# Searching crystals that contain gallium for a given formation energy

Out of 12 crystals that contain gallium, which one has a formation energy of -2.672 eV/atom, to within 0.100 eV/atom? I calculated the candidates one by one with rSCAN in VASP 6.6.1. The mean nearest-neighbour distance values below come from earlier calculations, one for each candidate.

| candidate | structure | mean nearest-neighbour distance (Å) |
|---|---|---|
| AlGaBiAs | Pmm2 | 2.5634 |
| Al2GaInSb4 | R3m | 2.6857 |
| Li2AlGaO4 | Pmn2_1 | 1.8237 |
| Ga2InAs3 | P3m1 | 2.4832 |
| LiGaSe2 | I-42d | 2.4464 |
| Sc3GaN4 | Pmmm | 2.1969 |
| GaBP2 | P-4m2 | 2.1112 |
| Ga3In2Sb3N8 | Pm | 2.0029 |
| BaZrGa2O6 | P4/mmm | 2.0565 |
| AlGaBiP | Pmm2 | 2.4987 |
| LiGaF4 | P-43m | 1.7924 |
| AlGaAu2Se4 | I-4 | 2.4614 |

For crystals that contain gallium, earlier results show that those with a larger mean nearest-neighbour distance mostly have a higher formation energy. That helps decide which candidate to try next.

Starting with GaBP2, the calculated formation energy is -0.271 eV/atom.

That is too high, so the next candidate should have a smaller mean nearest-neighbour distance: Li2AlGaO4, with 1.8237 Å. It gives -2.633 eV/atom.

With this result the crystal counts as a match for -2.672 eV/atom, and no further candidates need to be checked.